The aim is to find, among 16 crystals of space group I4/mmm, a crystal whose Young's modulus is 66.71 GPa to within 10.00 GPa. Candidates are calculated one after another using PET-OMat-S in UPET.

The volume per atom of each candidate is known from earlier calculations and is listed below.

```
candidate       volume per atom (Å³)
InNi3                          12.98
Zr3CN2                         12.45
Y2GaN3                         13.54
Co2NiMo2                       12.79
LaYB8C4                         9.26
SrLi2Si2                       21.35
LaMn4Zn8                       15.01
Hf5TiCr2N8                     10.90
Fe2Ni5Pd                       11.69
TiGa5Cu2                       14.85
NbSi2                          14.88
AlCuPd2                        13.93
TaGa3                          16.03
Mn2Fe2Co10NiPd                 11.35
Al3Mo2                         15.52
AlPb2                          27.92
```

Among crystals of space group I4/mmm, a larger volume per atom has in earlier results mostly gone together with a lower Young's modulus. The search makes use of this tendency.

1. The first result, for Al3Mo2, is 178.38 GPa.
2. Since the value exceeds the target, the next candidate has a larger volume per atom. This is SrLi2Si2 (21.35 Å³), which yields 69.52 GPa.

This is the crystal that was sought, and the search ends here.